**Search over the strain along [0001] under uniaxial stress for a desired uniaxial stress of Mg4SiGeO8 (P3m1)**

We want to find the strain along [0001] under uniaxial stress at which Mg4SiGeO8 (P3m1) has a uniaxial stress of -5.0 GPa, allowing a tolerance of 0.5 GPa. The calculations use PET-MAD-S 1.6 in UPET. The calculations are restricted to the following settings: -1.6, -0.8, +0.8 and +1.6 %.

We begin at +1.6 %, which yields 5.0 GPa. Because more stretching needs more tensile stress, a result that is too high tells us which side of the range to try next. We therefore choose -0.8 % and obtain -2.5 GPa. Based on a linear estimate through the last two runs, the target should lie at about -1.60 %. At -1.6 %, the nearest available setting, the result is -4.9 GPa. The search ends here, since -4.9 GPa at -1.6 % lies within the tolerance.